Selecting from crystals that contain zinc by minimum direct gap

Using HSE06@PBE in GPAW 26.7.0, we calculate the minimum direct gap of 10 crystals that contain zinc one at a time until we find one that reaches 2.215 eV within 0.100 eV. Before these calculations were made, the crystal structures had been relaxed with a different method, PBE. The mean atomic mass of each candidate is known beforehand and is listed below.

```
candidate          mean atomic mass (u)
KZnP (P6_3/mmc)                    45.2
ZnCd3S4 (P-43m)                    66.4
ZnCdTe2 (Pmn2_1)                  108.2
Zn3SO2 (Imm2)                      43.4
Zn3SO2 (Cmc2_1)                    43.4
Zn2SiGeN4 (P2_1)                   35.9
Mg2Zn2TeSeS2 (P1)                  56.3
ZnP2O6 (C2/c)                      24.8
Zn2CdHgSe4 (P3m1)                  95.0
ZrZnTl2S4 (C2/m)                   86.7
```

Among crystals that contain zinc, a higher mean atomic mass has mostly gone together with a smaller minimum direct gap in earlier results. We use this trend to decide which candidate to try next.

For the first candidate, Zn2SiGeN4, the minimum direct gap comes to 3.944 eV. This is too high, so a crystal with a higher mean atomic mass is chosen next: ZnCd3S4, with a mean atomic mass of 66.4 u. It gives 2.148 eV. That falls within the tolerance, so the search ends here with this crystal after two runs.